Goal: among 11 crystals of space group P4/mmm, a crystal with a transverse speed of sound of 1.95 km/s (within 0.09 km/s). Each candidate was run singly with PET-OMat-S in UPET. Values of volume per atom from earlier calculations, one per candidate:

```
candidate   volume per atom (Å³)
TiMo3                       15.7
TiAlPt2                     15.1
AlCo2Cu                     11.4
CrMoO6                      13.4
YCoGe5                      18.0
TiTa2Co9                    11.8
Ta2WMo3                     16.5
FeCu                        11.8
AlCu2Mo3                    14.3
Rb2GaTlCl6                  31.5
K2ZrWO6                     13.8
```

Among crystals of space group P4/mmm, a larger volume per atom had mostly gone with a lower transverse speed of sound in earlier results. The search was steered by this.

1. The first crystal calculated was Ta2WMo3, with a result of 2.50 km/s.
2. Result too high. Moved to a larger volume per atom with YCoGe5 (18.0 Å³): 1.96 km/s.

That matched the target of 1.95 km/s within the tolerance, and the search among crystals stopped here.